The task for CaC2 (I4/mmm) is to find the pressure that brings its lattice parameter c to 6.189 Å, within 0.010 Å, using PET-MAD-S 1.6 calculations in UPET. Runs can be done at 0, 5, 10 and 15 GPa only.

The search starts at 0 GPa, which gives 6.416 Å. Current result is too high, and pressure usually shortens the lattice parameters. That points to 10 GPa, which comes out at 6.248 Å. From the last two runs, a linear estimate gives roughly 13.5 GPa. The closest setting that can be run is 15 GPa, and it yields 6.184 Å. That is within tolerance, so the search stops here.

All runs described above are listed below in the order they were made.

```
pressure (GPa),c (Å)
0,6.416
10,6.248
15,6.184
```